For SnSe2 (single layer), the share of Se replaced by S is sought at which its band gap comes to 1.03 eV, within 0.04 eV, by means of PBE calculations performed with VASP 6.6.1. Calculations are available only at 0, 37.5, 62.5, 75 and 100 %, so the answer can be given only in terms of these settings.

Starting at 100 %, the first run returns 1.57 eV. With the first run at one end of the range producing a value that was too high, only settings lying on one side were left to examine. Of these, 75 % came next, and the result was 1.23 eV. The last two runs, joined by a straight line, suggest that the target lies at about 60 %. The next run therefore uses 62.5 %, the nearest setting available, and gives 1.00 eV. With this value inside the tolerance, the search is complete, having taken three runs in total.